The aim is to find the strain along [1-100] under uniaxial stress that gives Mo2SeS3 (P3m1) a uniaxial stress of 6.0 GPa, to within 0.6 GPa. Runs with PBE+D3(BJ) in the unnamed code settle the question. Runs are available only at the following settings: -3, -1.5, +1.5 and +3 %.

Starting at +1.5 %, the calculation gives 3.0 GPa.

So far the result is too low. It is known that more stretching needs more tensile stress, which points the search toward +3 %. That run gives 5.7 GPa.

This is close enough to 6.0 GPa, so no further runs are needed.